The aim is to locate the biaxial strain in the (001) plane for which the mean nearest-neighbour distance of Si6GeC3 (Cm) comes to 1.930 Å within 0.001 Å, using PET-OMat-S in UPET. Keep in mind that the available settings are limited to -1, 0, +1 and +2 %.

Starting at 0 %, the calculation yields 1.914 Å. Because stretching a crystal usually moves its atoms apart, a result that is too low points toward +1 %. Running that setting gives 1.922 Å. A straight line through the last two runs reaches the target at about +2.0 %. The nearest available setting is +2 %, which gives 1.930 Å. The run at +2 % gives 1.930 Å, which satisfies the target, and the search ends after three runs.